In this example we had 12 crystals that contain iron and wanted to find one with a transverse speed of sound of 2.691 km/s, within 0.040 km/s. We calculated the transverse speed of sound with MACE-MPA-0 in MACE 0.3.16, one candidate at a time. The table below lists the mean atomic mass of each candidate, which was already known before the search.

| candidate | structure | mean atomic mass (u) |
|---|---|---|
| FeNi2Pd2Pt | C2 | 97 |
| CrFeB8 | P2/m | 19 |
| Fe2CoNi4Pd | C2/m | 64 |
| Fe2Ni3Pt3 | P-4m2 | 109 |
| FeNiPdPt | P4/mmm | 104 |
| Fe3Ni2Pt | Pmma | 80 |
| ScFe5 | P6/mmm | 54 |
| MnFe2Ni6Pd3 | Pmm2 | 70 |
| V2Ga2Fe3Co | R3m | 58 |
| Ba2NbFeO6 | P4/mmm | 52 |
| MnFe2Ni5 | C222 | 58 |
| Fe2SbAsS2 | Pc | 62 |

We used a trend seen in earlier results for crystals that contain iron: those with a higher mean atomic mass mostly had a lower transverse speed of sound. This guided which candidate we picked.

1. We started with ScFe5. Its transverse speed of sound was 3.472 km/s.
2. The result was above the target. We therefore picked Fe2CoNi4Pd, with a higher mean atomic mass of 64 u, and got 3.259 km/s.
3. A straight line through the last two results gave about 91 u for the mean atomic mass we needed. The closest candidate still available was FeNi2Pd2Pt, at 97 u, and it gave 2.594 km/s.
4. This was too low, so next we chose a crystal with a lower mean atomic mass: Fe3Ni2Pt, whose mean atomic mass is 80 u. It gave 2.717 km/s.

The value lay within the tolerance, so this crystal was the one, and the search was complete after four runs.